We want to find the pressure at which the lattice parameter c of Zr2Hf3Ti2Si5 (C2) reaches 5.0896 Å, within 0.0040 Å. To answer this, we run calculations with PBEsol in VASP. Our runs are limited to the settings 0, 1.5, 3, 4.5 and 6 GPa.

The first run, at 0 GPa, gives 5.1299 Å. The current value is too high, and pressure usually shortens the lattice parameters. The next setting is therefore 1.5 GPa. It returns 5.1082 Å.

A straight line through the last two runs reaches the target at about 2.8 GPa. The nearest available setting is 3 GPa, which gives 5.0870 Å. The search stops here, with three runs in total, because this value matches 5.0896 Å closely enough.